The aim was to find, among 11 crystals of two elements, one whose density is 4.74 g/cm³ to within 0.50 g/cm³, calculating candidates one after another with PBE in the unnamed code. Below, each candidate is shown with its known mean atomic mass.

| candidate | mean atomic mass (u) |
|---|---|
| YF (R-3m) | 54.0 |
| Mo2Te (I4_1/amd) | 106.5 |
| Be2C (antifluorite) | 10.0 |
| HfN2 (fluorite) | 68.8 |
| TiTe2 (P6_3/mmc) | 101.0 |
| GaH3 (P6_3/mcm) | 18.2 |
| AlCu6 (R-3) | 58.3 |
| KAl (R-3m) | 33.0 |
| Na3Sb2 (R-3c) | 62.5 |
| TiTa7 (Cmmm) | 164.3 |
| AuW (P4/mmm) | 190.4 |

In earlier results for crystals of two elements, the density was mostly higher where the mean atomic mass was higher. The search uses this as a guide.

A first calculation for TiTa7 yields a density of 15.05 g/cm³. The value is above the target, and the next candidate therefore has a lower mean atomic mass. For AlCu6, with 58.3 u, the result is 7.88 g/cm³. Joining the last two results by a straight line suggests a mean atomic mass of roughly 11.9 u. The closest remaining candidate is Be2C, at 10.0 u, which yields 2.46 g/cm³. A straight line through the last two results puts the target at a mean atomic mass of about 30.3 u. Of the remaining candidates, KAl (33.0 u) comes nearest, and it gives 1.75 g/cm³. The result for KAl moved away from the target, against the rule of thumb, so the mean atomic mass is clearly not all that counts. We continued the search nonetheless. Since the result is too low, we chose YF, whose mean atomic mass is higher at 54.0 u, and obtained 4.52 g/cm³. That is close enough to the target, 4.74 g/cm³, and the search ends with this crystal after five runs.